This search covered 12 crystals that contain zirconium and sought an elastic constant C11 of 155.7 GPa, within 9.0 GPa. Each candidate was calculated individually with SevenNet-0 using SevenNet.

Earlier calculations had provided the mean nearest-neighbour distance for every candidate, as summarised in the following table.

```
candidate	structure	mean nearest-neighbour distance (Å)
K2ZrZnSe4	F-43m	2.95
Zr3Mo2	R-3m	2.79
ZrV2	cubic Laves	2.75
Zr6Ga2Ag	P-62m	2.91
Mg2ZrTiO6	P4/mmm	2.09
Zr4AlGeC2	P-6m2	2.48
Zr2SN	R-3m	2.40
ZrTiMoN3	I4mm	2.13
Zr3HfAlInN2	P3m1	2.46
Zr3Ni2PdSi3	P3m1	2.48
ZrHfVO6	P3m1	2.11
EuZrS2F2	P4mm	2.51
```

Candidates were chosen according to earlier findings for crystals that contain zirconium, in which a larger mean nearest-neighbour distance mostly accompanied a lower elastic constant C11.

The calculation for Zr6Ga2Ag, the first candidate, yielded 113.5 GPa.

To raise the result, we selected Zr3Mo2, whose mean nearest-neighbour distance of 2.79 Å was smaller, and obtained 132.0 GPa.

This result was too low, so a crystal with a smaller mean nearest-neighbour distance was taken next: ZrV2, with 2.75 Å, gave 145.1 GPa.

As the result was too low, EuZrS2F2 followed, with a smaller mean nearest-neighbour distance of 2.51 Å. It gave 150.8 GPa.

This crystal was accordingly the one sought, and no further candidates were examined after four runs.